**Locating a wanted mean nearest-neighbour distance among crystals that contain oxygen**

The aim is to identify, among 12 crystals that contain oxygen, one with a mean nearest-neighbour distance of 2.1702 Å within 0.0200 Å, and to this end the candidates are calculated one at a time with RPBE in Quantum ESPRESSO 7.5.

The table below lists the candidates together with their mean atomic mass, which is already known.

| candidate | mean atomic mass (u) |
|---|---|
| GeSnO4 (I-4m2) | 43 |
| SiO2 (rutile) | 20 |
| ZrHfO4 (I-4m2) | 56 |
| ZrTiPb2O6 (P4/mmm) | 65 |
| ZnO (zinc blende) | 41 |
| HfTiPb2O6 (P4/mmm) | 74 |
| LuTaO4 (P-4m2) | 70 |
| SrZrO3 (cubic perovskite) | 45 |
| YTaO4 (P-4m2) | 56 |
| NaLuO2 (I4_1/amd) | 57 |
| Li2TaNbO6 (P4/m) | 38 |
| ZrSiO4 (I-4m2) | 31 |

For crystals that contain oxygen, earlier results indicate that a higher mean atomic mass mostly comes with a larger mean nearest-neighbour distance. This relation is used to direct the search. Starting with GeSnO4, the calculation gives a mean nearest-neighbour distance of 1.9567 Å. This falls short of the target, and the search therefore turns to a crystal with a higher mean atomic mass, namely ZrTiPb2O6 (65 u). Its result is 2.1769 Å. This crystal is therefore the one that was sought, and the search ends here.